**Target density of SrCuO2 (P4/mmm) via control of strain along [001] under uniaxial stress**

Target: density of SrCuO2 (P4/mmm) equal to 5.774 g/cm³, tolerance 0.007 g/cm³. Variable: strain along [001] under uniaxial stress. Method: PBEsol. Program: VASP. Runs are available only at the following settings: -1.5, -0.75, 0, +0.75 and +1.5 %.

At 0 %, the calculated value is 5.843 g/cm³.
The current result is too high. It is known that stretching a crystal usually lowers its density. Accordingly, +1.5 % is chosen next. Result: 5.777 g/cm³.
The tolerance is met. No further runs are made.